Which biaxial strain in the (0001) plane brings the Fermi velocity of InCuSe2 (R-3m) to 4.43 ×10⁵ m/s, within 0.02 ×10⁵ m/s? The answer is sought with r2SCAN in VASP. Calculations are available only at the following settings: -1.5, 0, +1.5 and +3 %.

At 0 %, the result is 4.32 ×10⁵ m/s.

The result falls short of the target. A second run at +1.5 %, needed to find the direction, yields 4.21 ×10⁵ m/s.

The last two runs, joined by a straight line, point to about -1.5 %. The run at -1.5 %, the nearest setting, gives 4.42 ×10⁵ m/s.

With this value inside the tolerance, no further runs are needed.